For Si4Ge (C2/m), the strain along [010] under uniaxial stress is adjusted until the band gap comes to 0.426 eV, within 0.010 eV. The band gap is calculated with PBE in VASP. Runs are available only at 0, +1, +2 and +3 %.

Starting at +3 %, the calculation gives 0.321 eV.
The starting setting was the most extreme one available. Its value fell short of the target. Settings on the far side do not exist, so the search moved the other way. With +2 %, the value is 0.422 eV.
The search finished after two runs. The last result is within the tolerance.